## Search over biaxial strain in the (0001) plane for a target mean nearest-neighbour distance in BN (P-6m2)

Using GFN1-xTB in tblite, the biaxial strain in the (0001) plane is varied until the mean nearest-neighbour distance of BN (P-6m2) lies within 0.0020 Å of 1.4704 Å. Only the settings -1.6, -0.8, 0, +0.8 and +1.6 % were available for the runs.

Starting at 0 %, the calculation gives 1.4462 Å. It is known that stretching a crystal usually moves its atoms apart. With the current value too low, this points to +0.8 %, and the result there is 1.4577 Å.

From a linear estimate through the last two runs, the target lies near +1.68 %, so the next run is at +1.6 %, the closest setting available. It gives 1.4693 Å. This is within the tolerance, and the search ends after three runs.